The mean nearest-neighbour distance of CdSe (wurtzite) as a function of thickness of a film with (10-10) faces: locating a target value

We look for the thickness of a film with (10-10) faces that brings the mean nearest-neighbour distance of CdSe (wurtzite) to 2.621 Å, allowing a tolerance of 0.002 Å. The calculations use PET-MAD-S 1.6 in UPET. Since calculations could be done at 7.5, 11.2, 14.9 and 18.7 Å only, the question must be answered among these values.

The search opens with a run at 7.5 Å, which gives 2.578 Å. Starting from the end of the range gave a value that was too low. That leaves settings on one side only. With 11.2 Å the result is 2.601 Å.

Still short of the target, we push on to 14.9 Å, where the result is 2.613 Å. We are closer but not there yet. Going further, to 18.7 Å, yields 2.621 Å. The result is therefore acceptable and no further runs are needed.